For GaAs (wurtzite), we need the pressure at which its minimum direct gap comes to 0.17 eV within 0.03 eV. We find it with PBE runs in the unnamed code. Only the settings 0, 1.5, 3, 4.5 and 6 GPa are available for runs.

At 1.5 GPa, the first result is 0.34 eV. That is too high, and one run does not show which way to go, so a second run follows at 3 GPa. It gives 0.49 eV. From a straight line through the two latest results, the target should lie near −0.2 GPa. The closest setting, 0 GPa, gives 0.17 eV. This lies within the tolerance of the target, so the search ends after three runs.